## Protocol: the biaxial strain in the (001) plane needed for a target in-plane stress of Hf2TaNbC4 (C2/m)

The question is at which biaxial strain in the (001) plane the in-plane stress of Hf2TaNbC4 (C2/m) reaches 18.74 GPa, within 2.00 GPa. I answer it with MACE-MPA-0 calculations in MACE. I can run the calculations only at the following settings: -3, -1.5, +1.5 and +3 %.

My first calculation is at +1.5 %, with a result of 9.88 GPa.

The result so far is too low. Since more stretching needs more tensile stress, I move to +3 %, which gives 18.15 GPa.

With this the target is met, and I close the search after two runs.